Task: find the share of Co replaced by Ir at which the volume per atom of Co3RuSi8 (Cmmm) reaches 13.417 Å³ within 0.100 Å³, using MACE-MPA-0 calculations in MACE. The search is restricted to the settings 0, 33.3, 66.7 and 100 %.

First, at 33.3 %, the result is 14.083 Å³. Too high, but which way to go is not yet known. At 100 %: 15.618 Å³. A linear estimate puts the target at about 4 %, so 0 % is next and gives 13.476 Å³. This is within the tolerance of the target, so the search ends.